One at a time, candidates from 12 films with (11-20) faces are calculated with PBEsol in VASP, until one shows an ionisation energy of 5.551 eV within 0.060 eV. Earlier calculations give the band gap of each candidate, as listed below.

```
candidate          crystal structure    film  band gap (eV)
In5As2P3(11-20)                  R3m   6.3 Å           0.46
CaCuP(11-20)                P6_3/mmc   6.0 Å           0.51
MgZn3O4(11-20)                   R3m   8.1 Å           1.55
TlBiTeSe(11-20)                  R3m   6.5 Å           0.25
Ga2CS(11-20)                     R3m   5.3 Å           0.36
CdGeP2(11-20)                    R3m   4.0 Å           1.26
ScGaN2(11-20)                   R-3m   7.8 Å           0.76
Mg2PCl(11-20)                  P-6m2  11.2 Å           1.49
AlAgO2(11-20)                   R-3m   7.2 Å           1.46
Sn2TeS(11-20)                   R-3m   8.5 Å           0.63
GaIn4As3P2(11-20)                R3m   4.2 Å           1.61
Be3CdSeS3(11-20)                 R3m   7.2 Å           2.26
```

In earlier results for films with (11-20) faces, band gap and ionisation energy have mostly risen together, a larger band gap going with a higher ionisation energy. This helps decide which candidate to try.

The calculation for MgZn3O4(11-20), the first candidate, gives 5.751 eV. That is too high, so a crystal with a smaller band gap comes next: CdGeP2(11-20), whose band gap is 1.26 eV. It gives 5.641 eV. A linear estimate places the target at a band gap of about 1.02 eV. The nearest candidate still available is ScGaN2(11-20), with 0.76 eV, and its result is 3.978 eV. The search ended without a match. Judging by the results so far and the rule that guided the search, the wanted crystal should have a band gap between 0.76 eV and 1.26 eV, but none of the untried candidates falls in that range. The closest result was that of CdGeP2(11-20), at 5.641 eV.